### Searching among crystals of space group P3m1 for a given transverse speed of sound

Among 10 crystals of space group P3m1, we seek one whose transverse speed of sound is 1.8 km/s, to within 0.1 km/s. Each candidate is calculated in turn with SevenNet-l3i5, using SevenNet.

Earlier work has established the mean nearest-neighbour distance of all candidates. The values are as follows.

| candidate | mean nearest-neighbour distance (Å) |
|---|---|
| HfTiVN3 | 2.133 |
| TiTa3Al2C2 | 2.334 |
| Si5Ge6Sn | 2.446 |
| Zn5Cd3S8 | 2.413 |
| GaInAs2 | 2.557 |
| Zn4TeSe3 | 2.510 |
| Ni2AgSn2 | 2.606 |
| Co2NiRh | 2.475 |
| Mg4TeSeS2 | 2.529 |
| HfTiTaN3 | 2.181 |

Earlier results for crystals of space group P3m1 show that those with a larger mean nearest-neighbour distance mostly have a lower transverse speed of sound. This guides the choice of the next candidate.

The first candidate is GaInAs2. Its transverse speed of sound comes out as 2.2 km/s.

The result exceeds the target. We therefore turn to Ni2AgSn2, whose mean nearest-neighbour distance is larger at 2.606 Å, and obtain 1.8 km/s.

The calculation for Ni2AgSn2 gives 1.8 km/s, within the tolerance of the target, and the search is complete after two runs.